### A screen of oxygen interstitials for a chosen defect formation energy

This search looks among 12 oxygen interstitials for one whose defect formation energy equals 7.2 eV, within 0.2 eV. Candidates are calculated one after the other with r2SCAN in VASP.

Before the search begins, the maximum shift of a host atom of each candidate is taken from earlier calculations and listed in the table that follows.

```json
[
  {"candidate": "Li14P2N6O3", "crystal structure": "P-3", "defect": "O interstitial, cell of 26 atoms", "max. shift of a host atom (Å)": 0.607},
  {"candidate": "CaCl2", "crystal structure": "fluorite", "defect": "O interstitial, cell of 25 atoms", "max. shift of a host atom (Å)": 0.693},
  {"candidate": "RuC2", "crystal structure": "Pmmn", "defect": "O interstitial, cell of 25 atoms", "max. shift of a host atom (Å)": 0.202},
  {"candidate": "MgO", "crystal structure": "wurtzite", "defect": "O interstitial, cell of 37 atoms", "max. shift of a host atom (Å)": 0.749},
  {"candidate": "MgCdS2", "crystal structure": "R-3m", "defect": "O interstitial, cell of 29 atoms", "max. shift of a host atom (Å)": 0.693},
  {"candidate": "NbSiC2", "crystal structure": "P6_3mc", "defect": "O interstitial, cell of 33 atoms", "max. shift of a host atom (Å)": 0.103},
  {"candidate": "CdO", "crystal structure": "rock salt", "defect": "O interstitial, cell of 33 atoms", "max. shift of a host atom (Å)": 0.704},
  {"candidate": "Al4CuIr", "crystal structure": "I422", "defect": "O interstitial, cell of 25 atoms", "max. shift of a host atom (Å)": 0.146},
  {"candidate": "YbSi", "crystal structure": "Cmcm", "defect": "O interstitial, cell of 33 atoms", "max. shift of a host atom (Å)": 0.289},
  {"candidate": "YB2", "crystal structure": "P6/mmm", "defect": "O interstitial, cell of 25 atoms", "max. shift of a host atom (Å)": 0.427},
  {"candidate": "HfTi3N4", "crystal structure": "Pm-3m", "defect": "O interstitial, cell of 33 atoms", "max. shift of a host atom (Å)": 0.534},
  {"candidate": "Ga2InP3", "crystal structure": "P3m1", "defect": "O interstitial, cell of 25 atoms", "max. shift of a host atom (Å)": 0.465}
]
```

Among oxygen interstitials, a larger maximum shift of a host atom has mostly gone with a higher defect formation energy in earlier results. This trend guides the choice of candidates.

Starting with the O interstitial in YbSi, the calculated defect formation energy is -4.8 eV. To bring the value up, the next candidate should have a larger maximum shift of a host atom. The choice is the O interstitial in MgO, at 0.749 Å, which gives 7.3 eV. This time the calculation gives 7.3 eV for the O interstitial in MgO, which meets the target, so the search stops here.